At which thickness of a film with (11-20) faces does the mean nearest-neighbour distance of MoN (WC type) come to 2.1424 Å, within 0.0020 Å? This is determined from rev-vdW-DF2 calculations carried out in CP2K 2026.2. The available runs are restricted to 5.7, 7.1, 8.5 and 10 Å, and no intermediate settings can be computed.

Starting at 8.5 Å, the calculation returns 2.1307 Å. The value falls short of the target. Since one run does not indicate the direction of change, a second calculation is made at 7.1 Å. It gives 2.1280 Å. Since the last step went the wrong way, the setting is moved to the opposite side, to 10 Å, where the value is 2.1429 Å. With this result inside the tolerance, the search ends.